**Search of crystals that contain silicon for a target density**

Candidates: 14 crystals that contain silicon. The density of each is calculated in turn with optB88-vdW in CP2K until one reaches 5.01 g/cm³ within 0.20 g/cm³.

Each candidate's mean atomic mass is available in advance, as listed:

```
candidate	structure	mean atomic mass (u)
ZrSiTe	P4/nmm	82
Zr3HfSi2Ge2	Pm	82
CrSi2	P6_222	36
Ta2Mo2Si5Ge3	Amm2	76
Ni4SiGe3	Pm	60
Si4GeC3	P-43m	28
HfSi3O8	C2/m	33
WSi2	I4/mmm	80
NbW2MoSi6Ge2	Pm	73
SiGe	Pmma	50
Lu2Si2O7	C2/m	47
Si2GeN4	P2_1/m	26
Mg3ZnSi4N8	P1	23
TiPtSi2	Pmn2_1	75
```

Among crystals that contain silicon, mean atomic mass and density mostly rise together in earlier results: a higher mean atomic mass goes with a higher density. The search uses this. First run: ZrSiTe, giving 5.89 g/cm³. To bring the value down, a crystal with a lower mean atomic mass is taken: NbW2MoSi6Ge2, at 73 u. Its result is 8.22 g/cm³. The result for NbW2MoSi6Ge2 moved away from the target, contrary to the rule of thumb. The mean atomic mass is therefore not the only factor. The search continues. To bring the value down, a crystal with a lower mean atomic mass is taken: CrSi2, at 36 u. Its result is 4.99 g/cm³. This crystal satisfies the requirement, so no further candidates are checked. Total: three runs.